The aim of this part of the work was to locate the pressure for which the density of Mg2TiSiO6 (R3) equals 3.82 g/cm³ within a tolerance of 0.01 g/cm³. The calculations were carried out with rigid-ion Morse in LAMMPS. Since runs are possible only at 0, 3, 6 and 9 GPa, the answer is restricted to these values.

The first calculation, at 0 GPa, gives 3.70 g/cm³. It is known that pressure raises the density. As the current result was too low, this pointed to 6 GPa as the next setting, and the run there gave 3.82 g/cm³. This is close enough to the target of 3.82 g/cm³ to fall within the tolerance, which ended the search.